Matching a set ionisation energy: survey of sheets that contain antimony

This memo sets out a search among 10 sheets that contain antimony for an ionisation energy of 5.826 eV within 0.070 eV, calculating one candidate at a time with r2SCAN in VASP. Relaxed structures from PBEsol served as the starting point for these calculations. For each candidate, the band gap from previous calculations is tabulated below.

| candidate | band gap (eV) |
|---|---|
| CdSnSb2S6 | 1.072 |
| BiSbBr6 | 2.882 |
| GeSnSb4Te8 | 0.581 |
| ScSb3Te3Se3 | 0.845 |
| BiSbCl6 | 3.185 |
| Sb2O3 | 3.955 |
| Bi2Sb2Te2SeS3 | 1.350 |
| BiSb3Te6 | 1.007 |
| Bi4Sb2Te9 | 1.042 |
| Bi4Sb2Se9 | 0.934 |

In sheets that contain antimony, earlier calculations show the ionisation energy tending to be higher when the band gap is larger. Candidates are chosen with this in mind. The first candidate is Bi4Sb2Te9, with an ionisation energy of 5.280 eV. Next comes Bi2Sb2Te2SeS3, chosen for its larger band gap of 1.350 eV because the last result was too low, and it yields 6.043 eV. From the last two results, a linear estimate puts the target at a band gap of roughly 1.262 eV. Among those left, CdSnSb2S6 is nearest with 1.072 eV. It yielded 5.786 eV. This crystal fits the target, and the search stops here.